# Finding a crystal with a wanted longitudinal speed of sound among crystals of three elements

We searched 11 crystals of three elements for a longitudinal speed of sound of 2.7 km/s within 0.2 km/s, calculating one candidate at a time with PBEsol in GPAW 26.7.0. The mean nearest-neighbour distance of each candidate is known from earlier calculations and listed below.

\begin{tabular}{lr}
\hline
candidate & mean nearest-neighbour distance (Å) \\
\hline
CaLiGa (P-6m2) & 2.92 \\
AgAuI2 (R3m) & 2.78 \\
Mn3InC (Pm-3m) & 2.09 \\
Mg2SeS (P-4m2) & 2.49 \\
HfGeO4 (P-42\_1m) & 1.94 \\
In4SbP3 (P-43m) & 2.59 \\
In3As2P (I-4m2) & 2.59 \\
Mg3TeSe2 (I-4m2) & 2.62 \\
Ti3VC4 (Pm-3m) & 2.13 \\
Rb2SnCl6 (Fm-3m) & 2.69 \\
CsSnCl3 (cubic perovskite) & 2.98 \\
\hline
\end{tabular}

Following earlier results for crystals of three elements, in which a larger mean nearest-neighbour distance mostly came with a lower longitudinal speed of sound, the choice is made accordingly.

The search begins with HfGeO4, at 6.9 km/s. Above the target, hence In4SbP3 next, whose mean nearest-neighbour distance of 2.59 Å is larger. Result: 4.4 km/s. Since the value is too high, we pick AgAuI2 with its larger mean nearest-neighbour distance (2.78 Å) and obtain 2.6 km/s. That is within tolerance. This crystal is the one looked for, and the search ends.